Using LDA as run in VASP 6.6.1, calculations are performed for SiS2 (I-42d) at several values of the biaxial strain in the (001) plane until its volume per atom lies within 0.020 Å³ of 20.899 Å³. Runs can be carried out only at -1.5, -0.75, 0, +0.75 and +1.5 %, so the answer has to be found among these settings.

The search begins at -0.75 %, where the result is 20.643 Å³. Stretching a crystal usually gives it more volume, as is known from physics. With the current value too low, this fixes the side on which the next setting lies, and +0.75 % was therefore run. Its result was 20.893 Å³. This is within the tolerance, and the search ends here after two runs.